The aim is to find which of 12 crystals that contain cobalt has a longitudinal speed of sound of 4.25 km/s, to within 0.08 km/s. The longitudinal speed of sound is calculated for one candidate at a time with PET-OMat-S in UPET. The search is guided by the mean atomic mass, which is already known for all candidates:

```
candidate	structure	mean atomic mass (u)
Ga2Co	P4/mmm	66.13
CoPdSiGe	Pm	66.52
Co5NiAg6	P3m1	83.38
Ti3Co3Si2Ge	P-62m	49.91
Ta4Co4NiRu	P4/mmm	111.93
Na3In2CoO6	C2/m	37.79
Co2NiAuSn4	P2/m	106.05
SrCo3O4	Pm-3m	41.05
CoIr3W2	R-3m	167.21
CoGe2	I4/mcm	68.06
CoNi2IrSi4	Pm	60.11
Fe3CoNi4Pt4	Pmm2	103.46
```

Earlier results for crystals that contain cobalt show that those with a higher mean atomic mass mostly have a lower longitudinal speed of sound, and this guides the choice of candidates.

Starting with Co2NiAuSn4 gives a longitudinal speed of sound of 4.04 km/s. Since the result is below the target, Fe3CoNi4Pt4 is chosen next for its lower mean atomic mass of 103.46 u. Its result is 4.22 km/s. With this the search is complete after two runs: this is the crystal required.